The objective was a volume per atom of 22.4 Å³ (tolerance 0.4 Å³) for SnS2 (Fd-3m), adjusted through the share of S replaced by O. Runs were done in VASP with r2SCAN. Runs were possible only at 0, 12.5, 50, 75 and 100 %.

Run one was done at 50 % and gave 18.6 Å³.

The first value was below the target. A probe at 100 % was made next and yielded 14.9 Å³.

The result moved away from the target. The search switched to the other side, at 12.5 %, which gave 22.4 Å³.

This was within the tolerance, and the search ended after three runs.